**Search over pressure for a target band gap in ZnCO3 (R-3c)**

For ZnCO3 (R-3c) we set out to find the pressure at which its band gap reaches 3.81 eV, within 0.02 eV, by calculation with PBE in CP2K 2026.2. The calculations could only be carried out at 0, 5, 10, 15 and 20 GPa, so the answer has to be read from these settings.

We began at 0 GPa and obtained 3.60 eV. Since the first result was too low and had come from a setting at the edge of the range, every remaining candidate lay on a single side of it. The search moved to 5 GPa, and this run gave 3.74 eV. That step was in the right direction but fell short, and going on to 10 GPa gave 3.82 eV. This lies within the tolerance, so the search ended here after three runs. By interpolation between the runs, exactly 3.81 eV corresponds to a setting of about 9.38 GPa.